To find a crystal among 12 crystals of space group Imm2 that contain oxygen whose Young's modulus equals 270 GPa within 9 GPa, we calculated the Young's modulus candidate by candidate using SevenNet-0 in SevenNet. For each candidate, the mean nearest-neighbour distance obtained in earlier calculations is given in the table below.

| candidate | mean nearest-neighbour distance (Å) |
|---|---|
| Mg4Cd3O7 | 2.0481 |
| Mg2Zn3O5 | 1.9958 |
| Sr2Ca2Bi2O | 2.8321 |
| ZrHfSiGeO8 | 1.8796 |
| Sr2Ca2As2O | 2.6664 |
| TiRuGe2O8 | 1.9175 |
| HfTiSiGeO8 | 1.8663 |
| Mg2Zn2CdO5 | 2.0177 |
| Mg2Cd2SiSnO8 | 1.9225 |
| BaRu2SnO6 | 2.0867 |
| YNbO4 | 1.9706 |
| Sr2Ca2Sb2O | 2.7836 |

Among crystals of space group Imm2 that contain oxygen, earlier results indicate that a larger mean nearest-neighbour distance is mostly accompanied by a lower Young's modulus. This relation was used to select the next candidate.

We began with Mg4Cd3O7, for which the calculation yields 90 GPa.

This is below the target, so we turned to a crystal with a smaller mean nearest-neighbour distance, namely HfTiSiGeO8 (1.8663 Å), which gives 291 GPa.

A straight line through the last two results puts the target at a mean nearest-neighbour distance of about 1.8853 Å. Of the candidates left, ZrHfSiGeO8 comes nearest, with 1.8796 Å. It gives 275 GPa.

This candidate is accordingly the crystal in question, which brought the search to an end.